## Pressure required for a target lattice parameter c in TaBrN (Cmmm)

Calculations with SevenNet-0 in SevenNet were used to find the pressure at which the lattice parameter c of TaBrN (Cmmm) came to 3.1269 Å, to within 0.0040 Å. Runs were available for 0, 4, 8 and 16 GPa, and only for these.

The first run, at 0 GPa, gave 3.1487 Å. 8 GPa was run next and gave 3.1109 Å. It lay on the side indicated by physics, since pressure usually shortens the lattice parameters and the value so far had been too high.

From the last two runs, a linear estimate placed the target near 4.6 GPa. Since 4 GPa was the closest available setting, it was used, giving 3.1284 Å. With this the target of 3.1269 Å was met within the tolerance, and the search stopped.